We search 14 crystals of two elements for a refractive index of 1.90 within 0.05, running PBE in VASP for one candidate after another.

The table lists the band gap of each candidate, taken from earlier calculations.

```
candidate     structure  band gap (eV)
SiC         zinc blende           1.37
SiO2                R32           5.56
CaF2             rutile           6.73
MgO            wurtzite           3.41
AlN           rock salt           4.42
Cs2Te      antifluorite           1.83
La2O3             P-3m1           3.85
ZnS            wurtzite           2.08
Rb2S       antifluorite           1.96
K2S        antifluorite           2.32
AgCl          rock salt           0.92
AgI           rock salt           0.72
KO                P-62m           2.11
Na2S       antifluorite           2.46
```

Earlier results for crystals of two elements show that those with a larger band gap mostly have a lower refractive index. This guides the choice of the next candidate.

1. First, K2S is calculated, giving a refractive index of 1.76.
2. That is too low, so a crystal with a smaller band gap comes next: Cs2Te, with a band gap of 1.83 eV. It gives 1.88.

This is the crystal the search was looking for.